Using r2SCAN+SOC in VASP, we go through 15 crystals that contain selenium one at a time, looking for a volume per atom of 26.30 Å³ within 0.50 Å³.

The table below gives the mean atomic mass of each candidate, which is known beforehand.

```
candidate	structure	mean atomic mass (u)
Li2Se	antifluorite	30.95
Sn3PbSe2S2	P4/mmm	98.17
Sn3PbSeS3	P4/mmm	92.31
Mg2HgTe2Se	I-4m2	97.23
Sn2SeS	Pmm2	87.11
YSe	rock salt	83.94
HgSe	zinc blende	139.78
NbSe	NiAs type	85.94
PbSe	rock salt	143.09
GaInSe3	R32	84.29
NaSeCN	R3m	31.99
SnPb4Se2S3	I4/mmm	120.16
Sn3PbSe3S	P4/mmm	104.04
MgPb4Te3Se2	I-4m2	139.38
GeSe	rock salt	75.80
```

Among crystals that contain selenium, a higher mean atomic mass mostly goes with a larger volume per atom, according to earlier results. That helps us pick the next candidate. We begin with Sn3PbSe3S, which gives 26.91 Å³. Too high, so we move to a lower mean atomic mass and try Sn3PbSe2S2 (98.17 u), which gives 26.28 Å³. Close enough to 26.30 Å³. This crystal is the one we were after.